Finding a target density among crystals that contain chromium

The runs below search 11 crystals that contain chromium for one whose density is 9.24 g/cm³, allowing 0.30 g/cm³ either way. Each run covers one candidate and uses LDA in Quantum ESPRESSO. Below, the candidates are listed with their mean atomic mass, which did not need to be calculated for the search.

\begin{tabular}{lr}
\hline
candidate & mean atomic mass (u) \\
\hline
Cr2O3 (R-3c) & 30 \\
Cr2As (P4/nmm) & 60 \\
CrN (I4/mmm) & 33 \\
Cr3Sn (Pm-3n) & 69 \\
VCrNi8 (P4/m) & 57 \\
Nb2Cr2CN (P4mm) & 53 \\
CrNiO4 (Cmcm) & 29 \\
Cr2Au6BrClO8 (P4mm) & 85 \\
Cr3Co3Ir2 (P-6m2) & 90 \\
TaCrWC (P-6m2) & 107 \\
CrN (WC type) & 33 \\
\hline
\end{tabular}

For crystals that contain chromium, the mean atomic mass and the density have mostly risen together in earlier results. Those with a higher mean atomic mass tend to have a higher density, and this guides the choice.

1. For the first candidate, CrN (WC type), the calculation gives 7.17 g/cm³.
2. To bring the result up, the search picks a crystal with a higher mean atomic mass: VCrNi8 (57 u). It gives 9.30 g/cm³.

This crystal meets the target of 9.24 g/cm³, which ends the search.